## Crystals of space group I-42m screened for elastic constant C11

We look for an elastic constant C11 of 87 GPa, within 2 GPa, among 12 crystals of space group I-42m. Each candidate gets its own PBEsol calculation in VASP 6.6.1. For each candidate, the mean nearest-neighbour distance is known from earlier calculations. The table shows these values.

```json
[
  {"candidate": "AlCd2CuTe4", "mean nearest-neighbour distance (Å)": 2.641},
  {"candidate": "AlCd2AgTe4", "mean nearest-neighbour distance (Å)": 2.694},
  {"candidate": "MgAl2Se4", "mean nearest-neighbour distance (Å)": 2.437},
  {"candidate": "BaNa2SiS4", "mean nearest-neighbour distance (Å)": 2.412},
  {"candidate": "AlCd2AuTe4", "mean nearest-neighbour distance (Å)": 2.694},
  {"candidate": "Al4SbAs3", "mean nearest-neighbour distance (Å)": 2.487},
  {"candidate": "In4AsP3", "mean nearest-neighbour distance (Å)": 2.557},
  {"candidate": "LiAg2PS4", "mean nearest-neighbour distance (Å)": 2.224},
  {"candidate": "In4SbAs2P", "mean nearest-neighbour distance (Å)": 2.609},
  {"candidate": "NbCu3Se4", "mean nearest-neighbour distance (Å)": 2.390},
  {"candidate": "ZnCu2GeS4", "mean nearest-neighbour distance (Å)": 2.268},
  {"candidate": "Li3NbO8", "mean nearest-neighbour distance (Å)": 1.674}
]
```

Earlier work on crystals of space group I-42m links mean nearest-neighbour distance to elastic constant C11. A larger mean nearest-neighbour distance mostly comes with a lower elastic constant C11. The choice of candidates follows this. The first candidate is AlCd2AgTe4. Its elastic constant C11 comes out at 59 GPa. Below target. We move to a smaller mean nearest-neighbour distance and calculate NbCu3Se4, at 2.390 Å. This gives 88 GPa. The result matches the target within the tolerance. The search ends with this crystal after two runs.